The question is which of 11 crystals of three elements has a Debye temperature of 555 K, within 20 K. I calculated the Debye temperature with PET-OMAD-S in UPET, one candidate at a time.

These are the volume per atom values from earlier calculations, one per candidate:

| candidate | structure | volume per atom (Å³) |
|---|---|---|
| HfNb3Si4 | Pm | 15.508 |
| Mg2HgS3 | P3m1 | 23.426 |
| Cu3SbTe4 | P-43m | 24.058 |
| Hf3Ti2Si3 | P6_3/mcm | 16.661 |
| Rb3AgCl4 | Pm-3m | 30.904 |
| SrCd2Sb2 | P-3m1 | 29.553 |
| K2TiAs2 | Ibam | 30.685 |
| Ca3ZnO4 | Pm-3m | 12.640 |
| TaNb2C3 | I4/mmm | 11.001 |
| BaSrBi6 | P4/mmm | 31.652 |
| Si10GeC | Cm | 18.424 |

What helps here is that, in earlier results for crystals of three elements, a larger volume per atom has mostly come with a lower Debye temperature. So the volume per atom can guide which one to check.

1. I started with Hf3Ti2Si3, which gives 379 K.
2. Too low means going to a smaller volume per atom. For TaNb2C3 (volume per atom 11.001 Å³) the result is 568 K.

This crystal fits 555 K, which means the search is over after two runs.